### Share of Al replaced by Ga that gives MgAl2O4 (spinel) the wanted formation energy

Calculations with r2SCAN in VASP are used to find a suitable share of Al replaced by Ga for MgAl2O4 (spinel). The target is a formation energy of -2.99 eV/atom. The tolerance is 0.05 eV/atom. Calculations are restricted to the settings 0, 25, 50, 75 and 100 %.

A first calculation is made at 0 %. It returns -3.32 eV/atom. The first run used the setting at one end of the range, and its value is too low. Only settings on one side of it remain. The next run uses 25 %. It gives -3.09 eV/atom. More change in the same direction is needed. The next run uses 50 %. It yields -2.86 eV/atom. For 25 % and 50 %, the two results lie on opposite sides of -2.99 eV/atom. These settings are neighbours, so no setting in between can be tried. Neither result is within the tolerance. The closer one is -3.09 eV/atom, from 25 %. Linear interpolation gives an estimate of about 36 %.